The aim of this part was to find the share of Sn replaced by Hf at which the lattice parameter a of SnO2 (Pbcn) reached 4.82 Å, within 0.01 Å. To answer this, calculations were run with PBEsol in the unnamed plane-wave code. Because runs were possible at 0, 25, 50 and 75 % only, the search was restricted to this set of settings.

I started at 75 %, which gave 4.89 Å. The value from the first run was too high, and that run had been made at one end of the range of settings. This left only settings on one side, and of these 25 % was run next, giving 4.81 Å. This was within the tolerance of the target, so the search ended. From an interpolation between the runs, exactly 4.82 Å would be reached at about 31.3 %.